We searched 10 crystals that contain tantalum for a crystal whose formation energy equals -0.2017 eV/atom to within 0.0300 eV/atom, calculating one candidate at a time with r2SCAN in VASP.

Previously calculated values of the mean nearest-neighbour distance for the candidates are summarised below.

| candidate | structure | mean nearest-neighbour distance (Å) |
|---|---|---|
| TaNb3N4 | Imm2 | 2.22 |
| TaAl10W | P312 | 2.75 |
| HfTiTa2Si8 | Cm | 2.51 |
| TaAlRu2 | Heusler | 2.66 |
| HfTaC2 | P4/mmm | 2.26 |
| Ta3Mo4 | C2/m | 2.74 |
| TaPt5 | C2/m | 2.74 |
| TaCoSi | half-Heusler | 2.42 |
| TaVWP3 | Cm | 2.43 |
| TiTa2NbC4 | I-4m2 | 2.21 |

Earlier results for crystals that contain tantalum had shown a tendency for those with a larger mean nearest-neighbour distance to have a higher formation energy as well, and the search made use of this. For TiTa2NbC4, the first crystal calculated, the result was -0.8438 eV/atom. The result was too low, so a crystal with a larger mean nearest-neighbour distance was chosen next: HfTiTa2Si8, with a mean nearest-neighbour distance of 2.51 Å. It gave -0.3929 eV/atom. From the last two results, a straight line indicated a mean nearest-neighbour distance of about 2.64 Å. Of the crystals not yet calculated, TaAlRu2 (2.66 Å) was closest and gave -0.8333 eV/atom. The result of TaAlRu2 did not follow the expected trend and moved away from the target. This indicated that the mean nearest-neighbour distance did not account for everything, and the search proceeded. The next candidate, TaAl10W, was chosen for its larger mean nearest-neighbour distance of 2.75 Å, because the previous value was too low. It gave -0.1935 eV/atom. This value agreed with the target of -0.2017 eV/atom within the tolerance, and the crystal was taken as the one sought.